### CuSn (NiAs type): finding the strain along [0001] under uniaxial stress that gives a chosen Fermi velocity

We seek the strain along [0001] under uniaxial stress at which the Fermi velocity of CuSn (NiAs type) comes to 11.91 ×10⁵ m/s, within 0.01 ×10⁵ m/s. Each run is a calculation with LAK in VASP 6.6.1. Before these calculations, the structures were relaxed with r2SCAN. Only the settings -0.5, 0, +0.5 and +1 % can be computed.

Starting at 0 %, we obtain 11.84 ×10⁵ m/s. With the value below the target, a probe at +0.5 % follows. It returns 11.77 ×10⁵ m/s. A straight line through the last two runs reaches the target at about -0.50 %. The nearest available setting is -0.5 %, and it gives 11.91 ×10⁵ m/s. The result falls within the tolerance around the target. The search is complete after three runs.